To find the biaxial strain in the (010) plane that gives Sc2AlGaO6 (Cm) a mean nearest-neighbour distance of 1.9499 Å (within 0.0020 Å), I ran a series of PBE calculations in VASP. Only the following settings can be run: -2.4, -1.2, 0, +1.2 and +2.4 %.

At 0 % the result is 1.9422 Å.

The value so far is too low. Since stretching a crystal usually moves its atoms apart, the next setting to try is +1.2 %, which gives 1.9504 Å.

So +1.2 % does the job, giving 1.9504 Å. That took two runs altogether.

Exactly 1.9499 Å would lie at about +1.13 %, judging by interpolation between the runs.